The aim is to find the biaxial strain in the (0001) plane at which the density of In2O3 (R-3c) reaches 7.251 g/cm³, within 0.010 g/cm³. Calculations with PET-OMAD-S in UPET 0.3.1 are used to answer this. Runs can be carried out at -1, 0, +1 and +2 %, and at no other settings.

For the first run, at 0 %, the value obtained is 7.212 g/cm³.

It is known that stretching a crystal usually lowers its density. With the current value too low, the search therefore continues at -1 %, where the result is 7.276 g/cm³.

The target 7.251 g/cm³ falls between the results for -1 % and 0 %, which are adjacent settings. Both miss the tolerance. Closest: -1 %, at 7.276 g/cm³. A straight line between the two results crosses the target near -0.6 %.